**Ge3N4 (P31c): search over share of Ge replaced by Si for a target effective electron mass**

Aim of this series: the share of Ge replaced by Si giving Ge3N4 (P31c) an effective electron mass of 0.50 mₑ within 0.02 mₑ, found from runs with LDA in the unnamed code. Runs were possible only at 0, 25, 66.7, 75 and 100 %.

First run at 100 %: 0.70 mₑ.

The result of the first run, made at an end of the range of settings, was too high. That left only the settings on one side. 75 % was tried next and gave 0.57 mₑ.

A linear estimate placed the target at about 61.5 %. The run was made at 66.7 % instead, as the nearest possible setting, and gave 0.50 mₑ.

This result was close enough to the target of 0.50 mₑ, within the tolerance, and the search was finished.